**Candidates from crystals of the Cu3Au type with a prescribed density**

The aim of this search is to identify, among 12 crystals of the Cu3Au type, one whose density equals 5.4 g/cm³ to within 0.4 g/cm³. Each candidate was calculated individually with MACE at the MACE-MPA-0 level. The candidates and their known mean atomic mass are as follows.

```
candidate	mean atomic mass (u)
La3Ga	121.6
GdPt3	185.6
AgBi3	183.7
SrCa3	52.0
Cu3As	66.4
Co3Ag	71.2
LaSc3	68.4
CoNi3	58.8
MnNi3	57.8
K3Sr	51.2
Fe3Ni	56.6
Rh3Mo	101.2
```

The choice of the next candidate draws on earlier results for crystals of the Cu3Au type, in which a higher mean atomic mass was mostly accompanied by a higher density.

We began with GdPt3, obtaining a density of 17.1 g/cm³.

Since the result is too high, a candidate with a lower mean atomic mass was selected, namely SrCa3 (52.0 u), which gives 1.9 g/cm³.

From the last two results, a linear estimate gives a mean atomic mass of approximately 82.8 u. Among the candidates not yet calculated, Co3Ag (71.2 u) is nearest, and its value is 9.4 g/cm³.

Joining the last two points by a straight line suggests a mean atomic mass of roughly 61.0 u. We therefore calculated CoNi3 (58.8 u), the closest of those left, obtaining 8.9 g/cm³.

Being above the target, this result points to a lower mean atomic mass. Fe3Ni, with 56.6 u, was therefore calculated next and gives 8.1 g/cm³.

Although the rule guiding the search, combined with the results of five runs, indicates that the desired crystal should have a mean atomic mass of between 52.0 u and 56.6 u, none of the candidates still to be tried lies in that range, and the search therefore ends here. The value closest to the target of 5.4 g/cm³ was 8.1 g/cm³, for Fe3Ni.